For HfSiGe2N4O2 (P1), the strain along [010] under uniaxial stress giving a band gap of 2.809 eV, with a tolerance of 0.010 eV, was searched for. The calculations were carried out at the PBEsol level using GPAW 26.7.0. The geometries used were obtained from a preceding relaxation with PBE. Runs are available at -1, 0, +1 and +2 % only.

At 0 %, a value of 2.754 eV was obtained in the first run. The first value lies below the target. To establish which way to proceed, a second run was carried out at −1 %. The result was 2.816 eV.

The target of 2.809 eV is thus met within the tolerance, and the search is ended after two runs. The setting at which exactly 2.809 eV would be obtained is estimated by interpolation at about −0.89 %.